Biaxial strain in the (0001) plane as a handle on the basal-plane lattice thermal conductivity at 300 K of LiNbO2 (P6_3/mmc)

The task is to find the biaxial strain in the (0001) plane that brings the basal-plane lattice thermal conductivity at 300 K of LiNbO2 (P6_3/mmc) to 24.3 W/(m K), within 0.9 W/(m K), using PBEsol in Quantum ESPRESSO 7.5. Here the choice is fixed in advance: a run is possible at -1.5, -0.75, 0 and +0.75 % and at no other setting.

The first run, at −1.5 %, gives 42.0 W/(m K).

Look at where we started: an end of the range, and the value was already too high. Only one direction is left, so we go to 0 %, which gives 29.6 W/(m K).

A straight line through the last two runs hits the target at about +0.64 %. The nearest available setting is +0.75 %, and there we get 24.6 W/(m K).

That is within the tolerance, so we stop.